Reaching a set lattice parameter c in TiVSi4 (F222) by varying the pressure

Which pressure puts the lattice parameter c of TiVSi4 (F222) at 8.441 Å, within 0.004 Å? Calculations with MACE-MPA-0 in MACE 0.3.16 settle it. Runs are only available at 0, 1.5, 3 and 6 GPa.

The first run, at 0 GPa, gives 8.477 Å. The value is too high, and since pressure usually shortens the lattice parameters, the next run uses 3 GPa. It gives 8.438 Å. That meets the target of 8.441 Å within the tolerance, so no further runs are needed.